The task is to find, among 8 crystals that contain lead, a crystal whose mean nearest-neighbour distance is 2.014 Å to within 0.030 Å. I run MACE-MPA-0 calculations in MACE for one candidate after another.

The following list shows the mean atomic mass of all candidates, which is available before the search begins.

<table>
<tr><th>candidate</th><th>mean atomic mass (u)</th></tr>
<tr><td>SiPbO4 (I-4)</td><td>50</td></tr>
<tr><td>ScTaPb2O6 (Amm2)</td><td>74</td></tr>
<tr><td>ZrSn2PbO6 (Fm-3m)</td><td>63</td></tr>
<tr><td>MgZnPb2Sb4 (I-4)</td><td>124</td></tr>
<tr><td>CdRh2Pb3 (Fmm2)</td><td>157</td></tr>
<tr><td>ZrAl2PbO6 (I-42m)</td><td>45</td></tr>
<tr><td>GePb2C (Pmn2_1)</td><td>125</td></tr>
<tr><td>Ti3SnPb2O9 (P4/mmm)</td><td>55</td></tr>
</table>

I choose the next candidate using a trend from earlier results: in crystals that contain lead, a higher mean atomic mass mostly comes with a larger mean nearest-neighbour distance.

The first candidate is ScTaPb2O6. Its mean nearest-neighbour distance comes out as 2.064 Å. Since the value is too high, I choose a crystal with a lower mean atomic mass, namely ZrSn2PbO6 at 63 u. Its result is 2.270 Å. I expected ZrSn2PbO6 to come closer, but its result moved away from the target. The mean atomic mass is clearly not all that counts, so I continue. Since the value is too high, I choose a crystal with a lower mean atomic mass, namely ZrAl2PbO6 at 45 u. Its result is 2.026 Å. This crystal meets the requirement, so no further candidates need to be checked.